At which biaxial strain in the (001) plane does the volume per atom of BaSrHf2O6 (Fm-3m) come to 13.83 Å³, within 0.04 Å³? I settle this with MACE-MPA-0+D3(BJ) calculations in MACE 0.3.16. My calculations are restricted to the settings -3.6, -2.4, -1.2 and 0 %, so I cannot evaluate any value in between.

Run 1 is at 0 %. It gives 14.31 Å³.

The last run left the value too high. Given that stretching a crystal usually gives it more volume, the next setting should be -1.2 %. With it I get 14.06 Å³.

The linear estimate from the last two runs is about -2.3 %. The closest setting is -2.4 %. It gives 13.81 Å³.

This is close enough to 13.83 Å³, so no further run is needed.